**Search among crystals of space group R3c for a given formation energy**

Among 13 crystals of space group R3c, we look for one with a formation energy of -2.847 eV/atom, to within 0.090 eV/atom. Candidates are calculated one after another with r2SCAN in the unnamed code. Previous calculations provide the volume per atom of all candidates. They are collected in the following table.

| candidate | volume per atom (Å³) |
|---|---|
| CaHgH3 | 14.466 |
| MgSiO3 | 8.362 |
| TiZnO3 | 10.256 |
| SrHgBr3 | 35.841 |
| SrHgF3 | 18.797 |
| AlInO3 | 10.173 |
| Ag3AsO4 | 14.465 |
| CdTiO3 | 11.308 |
| SrHgCl3 | 31.407 |
| CaHgCl3 | 28.563 |
| MgZrO3 | 11.493 |
| ZnSnO3 | 11.239 |
| ScGaO3 | 10.602 |

In earlier results for crystals of space group R3c, the volume per atom and the formation energy mostly rise together: a larger volume per atom, a higher formation energy. This trend guides the search among the candidates. The search begins with SrHgF3, which gives -2.755 eV/atom. Too high. Next is a crystal with a smaller volume per atom, namely CaHgH3 (14.466 Å³), which gives -0.102 eV/atom. Contrary to the rule of thumb, CaHgH3 lies further from the target. Hence the volume per atom does not decide alone, and the search goes on. To lower the result, MgSiO3 is taken next, with a smaller volume per atom of 8.362 Å³. It gives -2.852 eV/atom. This crystal meets the target -2.847 eV/atom within the tolerance, so it is the one sought. The search ends after three runs.